Calculations with PBE in VASP 6.6.1 are used to find out at which biaxial strain in the (001) plane the mean nearest-neighbour distance of LaNbSi2O8 (I-4m2) equals 1.759 Å, within 0.001 Å. Only the following settings are available for runs: 0, +0.75, +1.5 and +2.25 %.

A first calculation at +1.5 % yields 1.761 Å. At this stage the value is too high. Physics helps with the next step: stretching a crystal usually moves its atoms apart. We therefore choose +0.75 %, which gives 1.758 Å.

Since this is within the tolerance, the search is finished after two runs. Between the runs, interpolation puts the exact target of 1.759 Å at about +1.000 %.